Target: band gap of Al4CO4 (Cmc2_1) equal to 3.423 eV (tolerance 0.050 eV). Varied: share of Al replaced by Ga. Method: PBEsol, VASP 6.6.1. Runs exist for 0, 37.5, 50, 87.5 and 100 % only. Other settings are not covered.

A first calculation at 87.5 % gives 2.867 eV. The value is below the target, and the direction of change is not yet known. A second run at 37.5 % gives 3.423 eV. This is within the tolerance, and the search ends.